Which of 11 crystals that contain molybdenum has a volume per atom of 15.08 Å³, within 0.20 Å³? The volume per atom is calculated with r2SCAN in VASP, one candidate at a time. For all candidates the mean atomic mass is known in advance:

| candidate | mean atomic mass (u) |
|---|---|
| TaNbMo2P4 (Pmm2) | 74 |
| Mo3As2P (R32) | 78 |
| Ti2VMoSi8 (C222) | 39 |
| WMo5N6 (C2/m) | 62 |
| LiMoC2 (R-3m) | 32 |
| TiTaNbMo3 (Cmm2) | 102 |
| Ru2Mo2P3C (P3m1) | 62 |
| Mo3C (Pnma) | 75 |
| Pt2Mo (I4/mmm) | 162 |
| CuIrMo2 (Pmm2) | 112 |
| ReMo3 (P4/mmm) | 119 |

Earlier results for crystals that contain molybdenum show that those with a higher mean atomic mass mostly have a larger volume per atom. This guides the choice of candidates.

1. The first candidate is Ru2Mo2P3C. Its volume per atom comes out as 13.19 Å³.
2. The result is below the target. The next candidate should have a higher mean atomic mass, and TiTaNbMo3 (mean atomic mass 102 u) gives 16.44 Å³.
3. A linear estimate places the target near a mean atomic mass of 85 u. The next candidate is Mo3As2P (78 u), the closest of those remaining, with a result of 15.59 Å³.
4. This is too high, so a crystal with a lower mean atomic mass is taken next: TaNbMo2P4, with 74 u. It gives 15.14 Å³.

This matches the target of 15.08 Å³ within the tolerance. The crystal sought has been found.